For CsGeBr3 (R3m), find the thickness of a film with (11-20) faces that gives a mean nearest-neighbour distance of 2.7736 Å, to within 0.0020 Å. You compute each setting with PBE in GPAW. For this task, you pick your runs from 4, 8, 12 and 16 Å and from nothing else.

A first calculation at 16 Å gives 2.7987 Å. The first value is too high, and the setting behind it already lies at the edge of the range. The remaining candidates all lie on one side, and 12 Å comes next. It yields 2.7965 Å.

Still short of the target, you push on to 8 Å. The result is 2.7725 Å. This lies within the tolerance, so the search stops.